Which of 11 crystals that contain phosphorus has a longitudinal speed of sound of 5.51 km/s, within 0.10 km/s? The longitudinal speed of sound is calculated with PET-OMat-S in UPET 0.3.1, one candidate at a time. For every candidate, the mean atomic mass is known in advance:

```
candidate          mean atomic mass (u)
Al8P3N5 (P3m1)                    23.68
AlIn2As2P (Cm)                    72.91
Mo3AsP2 (P-62c)                   70.79
TaNb3P3N (Pm)                     70.82
Al2Ga3Sb4P (Cm)                   78.11
GaIn5As3P3 (P31m)                 80.13
MgCdSi2P4 (I-4)                   39.60
Al2InAsP2 (P3m1)                  50.94
In4As2PN (P1)                     81.76
WPO5 (P4/nmm)                     42.12
In4Sb2AsP (P-42m)                101.09
```

Guiding the choice here is a trend from earlier results for crystals that contain phosphorus, in which a higher mean atomic mass mostly comes with a lower longitudinal speed of sound. First, Al2Ga3Sb4P is calculated, giving 4.43 km/s. Since the result is too low, Mo3AsP2 is chosen for its lower mean atomic mass (70.79 u). It gives 6.95 km/s. Drawing a straight line through the last two results points to a mean atomic mass of about 74.97 u. AlIn2As2P, with 72.91 u, is nearest among those left and gives 4.63 km/s. Too low. Next comes TaNb3P3N, whose mean atomic mass is lower at 70.82 u, and it gives 6.78 km/s. Across four runs, the search did not find the wanted crystal. Going by the results and the guiding rule, its mean atomic mass ought to be between 70.82 u and 72.91 u. None of the untried candidates is in that range. The closest result came from AlIn2As2P, at 4.63 km/s.